**A target substitution energy among bismuth-doped crystals**

Target: a substitution energy of 2.0 eV, with a tolerance of 0.1 eV, from a pool of 13 bismuth-doped crystals. We calculate candidates one by one with PBE+D3(BJ) in GPAW 26.7.0. The table shows the change in volume per atom of every candidate, taken from earlier calculations.

```
candidate  crystal structure                                                                defect  change in volume (%)
ZrHfSnS6                P3m1                                            Bi-doped, cell of 36 atoms                 2.109
ZrHfS4                  P2/m                                            Bi-doped, cell of 24 atoms                 1.308
Mo2Se3S                P-6m2                                            Bi-doped, cell of 36 atoms                 3.343
MoS2                P6_3/mmc  Bi-doped, +3.6% biaxial strain in the (0001) plane, cell of 24 atoms                 2.180
SnS2               CdI2 type  Bi-doped, −2.4% biaxial strain in the (0001) plane, cell of 27 atoms                 0.473
TiSnSe2S2               P3m1                                            Bi-doped, cell of 24 atoms                 1.370
InSe                   P-6m2                                            Bi-doped, cell of 32 atoms                 1.670
TaNbSe3S                P3m1                                            Bi-doped, cell of 36 atoms                 0.316
Mo2TeSe2S               P3m1  Bi-doped, +1.6% biaxial strain in the (0001) plane, cell of 24 atoms                 0.335
Ga3InSe4                P3m1                                            Bi-doped, cell of 32 atoms                 1.186
WMoTeS3                 P3m1                                            Bi-doped, cell of 36 atoms                 2.819
WS2                 P6_3/mmc                                            Bi-doped, cell of 24 atoms                 3.892
NbW3Se8                 Pmm2                                            Bi-doped, cell of 24 atoms                 4.861
```

We can use what is known for bismuth-doped crystals. In earlier results, those with a larger change in volume per atom mostly had a higher substitution energy, so that is how we pick.

Starting with Bi-doped Mo2Se3S, we get 4.7 eV. That is too high, so the next pick has a smaller change in volume per atom: Bi-doped SnS2, at 0.473 %. It gives 1.5 eV. Fit a straight line to the last two results and the target falls at a change in volume per atom of roughly 0.921 %. We take Bi-doped Ga3InSe4, with 1.186 %, and get 2.0 eV. So this crystal is the one we were looking for.